Task: find the strain along [001] under uniaxial stress at which Si2Ge3Sn (Imm2) has a uniaxial stress of 0.70 GPa (tolerance 0.07 GPa). Method: GFN1-xTB, in tblite 0.8.0. Only the settings -1, -0.5, +0.5 and +1 % are available for calculation.

At +0.5 %, the first run gives 0.33 GPa.

It is known that more stretching needs more tensile stress. With the value too low, the search moves to +1 %, which gives 0.67 GPa.

That meets the target of 0.70 GPa within the tolerance, so no further run is needed.